The aim here is to find the biaxial strain in the (110) plane at which the mean nearest-neighbour distance of BaSrHf2O6 (P4/mmm) reaches 2.261 Å, to within 0.001 Å. This was done with calculations using CHGNet 0.3.0 in the chgnet package. Because the available runs cover just -0.8, 0, +0.8 and +1.6 %, the question can only be answered to the resolution of these settings.

I started at 0 %, which gives 2.251 Å. It is known that stretching a crystal usually moves its atoms apart. As the result up to this point was too low, this pointed towards +0.8 %, which gave 2.257 Å. The last two runs, joined by a straight line, point to about +1.33 %. At +1.6 %, the closest setting to that, the value is 2.261 Å. Since this is within the tolerance, the search stopped at this point, having taken three runs.